## The in-plane stress of Sr2MnO3 (C2/c) as a function of biaxial strain in the (001) plane: locating the target

The question for Sr2MnO3 (C2/c) is at which biaxial strain in the (001) plane its in-plane stress reaches 2.572 GPa, within 0.300 GPa. We are answering it with r2SCAN calculations in VASP. Runs are only possible at -2, -1, +1 and +2 %.

Starting from -2 %, we get -3.072 GPa. So far the result is too low. Since more stretching needs more tensile stress, we moved to -1 % next, and that gave -1.511 GPa. A straight line through the last two runs reaches the target at about +1.6 %. The nearest setting we can use is +2 %, which gives 2.661 GPa. This meets the target: +2 % gives 2.661 GPa, after three runs.

For reference, the full set of runs follows in the order they were carried out.

```
strain (%)  in-plane stress (GPa)
-2                         -3.072
-1                         -1.511
2                           2.661
```